Screening films with (010) faces that contain sulfur for a given electron affinity

Here we search 9 films with (010) faces that contain sulfur for an electron affinity of 2.6 eV, allowing 0.1 eV. The calculations use SCAN in VASP 6.6.1 and treat one candidate at a time. All structures had first been relaxed with PBEsol, and the calculations were then done on those structures.

The following table gives the band gap for each candidate, as obtained in earlier calculations.

```json
[
  {"candidate": "SnS(010)", "crystal structure": "Pnma", "film": "8.1 Å", "band gap (eV)": 1.31},
  {"candidate": "Zn3Hg2SeS4(010)", "crystal structure": "Imm2", "film": "5.9 Å", "band gap (eV)": 1.37},
  {"candidate": "ZnCd2SeS2(010)", "crystal structure": "Imm2", "film": "18.2 Å", "band gap (eV)": 1.74},
  {"candidate": "Na2Zn2S3(010)", "crystal structure": "P2_1/c", "film": "7.1 Å", "band gap (eV)": 2.94},
  {"candidate": "PbSO3(010)", "crystal structure": "P2_1/m", "film": "10.6 Å", "band gap (eV)": 3.40},
  {"candidate": "Mg2SeS(010)", "crystal structure": "Pmmn", "film": "16.0 Å", "band gap (eV)": 2.55},
  {"candidate": "Rb2S(010)", "crystal structure": "Pnma", "film": "7.6 Å", "band gap (eV)": 1.78},
  {"candidate": "BaS2(010)", "crystal structure": "C2/c", "film": "9.4 Å", "band gap (eV)": 2.19},
  {"candidate": "Ge3TeSeS(010)", "crystal structure": "Cm", "film": "7.9 Å", "band gap (eV)": 0.87}
]
```

Among films with (010) faces that contain sulfur, a larger band gap has mostly gone together with a smaller electron affinity in earlier results. This helps us decide which candidate to try next. The calculation for SnS(010) comes first and gives 4.0 eV. We are above the target, and a crystal with a larger band gap comes next: Mg2SeS(010), at 2.55 eV. Its result is 2.7 eV. So Mg2SeS(010) is the crystal we were looking for, with a value of 2.7 eV. It took two runs to find it.